I search for the strain along [110] under uniaxial stress that gives Ba2MnNiO6 (P4/mmm) a volume per atom of 13.21 Å³, within 0.01 Å³. The runs use PET-OMat-S in UPET 0.3.1. I can run the calculations at -1, -0.5, 0, +0.5 and +1 % and at no other settings.

The first run, at -0.5 %, gives 13.16 Å³. At this point the result is too low, and stretching a crystal usually gives it more volume. That points to 0 %, and the run there gives 13.18 Å³. The step helps but falls short, so +0.5 % is next. It gives 13.21 Å³. That result is close enough to 13.21 Å³, and the search ends after three runs.